### The transverse speed of sound of Cr2CdS4 (spinel) as a function of share of Cr replaced by Al, with a search for a target value

Here I determine, with r2SCAN+rVV10 calculations in the unnamed code, the share of Cr replaced by Al at which Cr2CdS4 (spinel) has a transverse speed of sound of 2.81 km/s within 0.02 km/s. Only the settings 0, 25, 50, 75 and 100 % can be calculated here.

The run at 50 % comes first and gives 3.01 km/s.

Too high so far. Since a single run does not fix the direction, I run at 75 % as well and get 3.09 km/s.

The last step went the wrong way, so I go to 25 % instead, which gives 2.91 km/s.

The last step went the right way but not far enough, so I go on to 0 %. It gives 2.81 km/s.

The run at 0 % gives 2.81 km/s and meets the target of 2.81 km/s, after four runs in all.